**Picking one of the crystals that contain antimony by its minimum direct gap**

The task is to find, among 9 crystals that contain antimony, a crystal whose minimum direct gap is 0.68 eV to within 0.06 eV. Each candidate is calculated in turn with PBEsol, using the unnamed code. Before starting, we gather the volume per atom of each candidate from earlier calculations in the following table.

<table>
<tr><th>candidate</th><th>volume per atom (Å³)</th></tr>
<tr><td>B4Sb3As (Amm2)</td><td>16.7</td></tr>
<tr><td>Mg2Ge2Sb3P (C2)</td><td>28.5</td></tr>
<tr><td>Ba8Sb4H2O (I4/mmm)</td><td>32.9</td></tr>
<tr><td>Al4SbAs3 (Amm2)</td><td>24.4</td></tr>
<tr><td>LuNiSb (half-Heusler)</td><td>19.6</td></tr>
<tr><td>Li2BiSbO6 (R3)</td><td>11.9</td></tr>
<tr><td>Al3GaSb4 (R3m)</td><td>29.0</td></tr>
<tr><td>TaSbO4 (I-4m2)</td><td>14.9</td></tr>
<tr><td>Ga3SbAsP (Imm2)</td><td>23.6</td></tr>
</table>

For crystals that contain antimony, earlier results suggest that a larger volume per atom mostly goes with a smaller minimum direct gap. This trend helps us decide which candidate to try next. We begin the search with LuNiSb, obtaining a minimum direct gap of 1.25 eV. Since we are above the target, the next candidate should have a larger volume per atom. We choose Mg2Ge2Sb3P, whose volume per atom is 28.5 Å³, and get 0.51 eV. A straight line through the last two results puts the target at a volume per atom of about 26.5 Å³. Nearest remaining: Al4SbAs3 (24.4 Å³), which gives 0.71 eV. This crystal is therefore the one we were looking for, and the search ends here.